I wanted to find the share of W replaced by In at which W (bcc) has a mean nearest-neighbour distance of 2.80 Å (tolerance 0.02 Å), so I ran VASP 6.6.1 with r2SCAN at several settings. I can't choose the setting freely. The runs can be done at 0, 25, 50, 75 and 100 % and at no other values.

At 100 %, the first result was 3.26 Å. The value from my first run was too high, and that run had used the last setting available in that direction. That left one side only, so I tried 50 % and got 2.85 Å.

That moved toward the target, though not enough. I continued to 25 % and got 2.80 Å. That meets the target: at 25 % the value is 2.80 Å. It took three runs in all.